### Tuning the effective hole mass of W4Se3S5 (Pm) by biaxial strain in the (001) plane

Aim: to find the biaxial strain in the (001) plane at which the effective hole mass of W4Se3S5 (Pm) reaches 0.64 mₑ, within 0.01 mₑ. Method: LDA calculations in PySCF. The structures used here come from an earlier relaxation carried out with r2SCAN+D3(BJ). Calculations can be carried out at the following settings only: 0, +1, +2 and +3 %.

At 0 % the first result is 0.71 mₑ. The first run used an end setting of the range and its result was too high, so only settings on one side remain. The next is +1 %, which gives 0.67 mₑ. Drawing a straight line through the two latest results puts the target near +1.8 %, so the next run is at +2 %. It gives 0.64 mₑ. This is within the tolerance, and the search ends.